Finding the strain along [0001] under uniaxial stress that gives KNbO3 (R3m) a chosen electronic permittivity

This section finds the strain along [0001] under uniaxial stress at which KNbO3 (R3m) has an electronic permittivity of 4.973, within 0.010. The runs use PBE in VASP. Values can be obtained at -2, -1, 0, +1 and +2 %, but not in between.

At 0 %, the first run gives 5.122.

The value is too high. The direction is not yet known. A second run at +2 % gives 4.971.

This meets the target of 4.973 within the tolerance. The search is complete.

Interpolating between the runs gives about +1.97 % for exactly 4.973.